The question was at which share of Ga replaced by Al the lattice parameter a of Ga2O3 (C2/m) would come to 12.00 Å, with a tolerance of 0.02 Å. Calculations with MACE-MPA-0+D3(BJ) in MACE 0.3.16 were used to answer it. Runs were limited to 0, 25, 50, 75 and 100 %, and the answer was sought among these settings only.

A first run was made at 50 %. It gave 12.17 Å. Because the value was too high and one run could not tell the direction, the next run was placed at 25 %. It gave 12.19 Å. Since the last step had moved away from the target, the next run was at 75 %, on the opposite side. The result was 12.00 Å. This was within the tolerance, and the search ended there.